# Which of the films that contain gallium has the desired ionisation energy?

One at a time, 15 films that contain gallium are examined with HSE06@PBE in GPAW to find a crystal whose ionisation energy comes to 6.3 eV, within 0.1 eV. All structures entered the calculations already relaxed, the relaxation having been done with PBEsol. Previous calculations have established the band gap of all the candidates, which are summarised in the table below.

\begin{tabular}{lrrr}
\hline
candidate & crystal structure & film & band gap (eV) \\
\hline
Al5Ga2N7(110) & – & 11 Å, Ga at the surface & 3.74 \\
LiGaS2(10-10) & P-3m1 & 12.2 Å & 2.33 \\
AlGaSe3(010) & Cm & 3.8 Å & 1.81 \\
GaBP2(11-20) & P3m1 & 5.2 Å & 0.72 \\
NbGaO4(100) & I-4m2 & 3.8 Å & 5.66 \\
Al2GaAsP2(11-20) & P3m1 & 7.8 Å & 1.88 \\
AlGa4N5(10-10) & – & 14 Å, Al at the surface & 3.02 \\
Al5GaN6(10-10) & – & 9 Å, Al at the surface & 4.11 \\
Ga2InN3(110) & Cmc2\_1 & 9.9 Å & 2.12 \\
Al4GaP5(100) & I-4 & 17.3 Å & 1.53 \\
GaCl2(001) & Pnna & 9.5 Å & 4.86 \\
GaF3(10-10) & R-3c & 7.2 Å & 5.91 \\
Ga2AsP(010) & Cm & 17.6 Å & 1.81 \\
Ga3Sb2P(10-10) & – & 11 Å, P at the surface & 0.92 \\
Al2GaN3(010) & Imm2 & 14.1 Å & 3.60 \\
\hline
\end{tabular}

In films that contain gallium, as earlier calculations show, a larger band gap mostly coincides with a higher ionisation energy. The search takes this tendency as its guide. The first calculation, for Al5Ga2N7(110), yields 6.9 eV. With the value above the target, AlGa4N5(10-10) is chosen for its smaller band gap of 3.02 eV. Its result is 6.3 eV. This crystal is therefore the one sought, and the search ends here.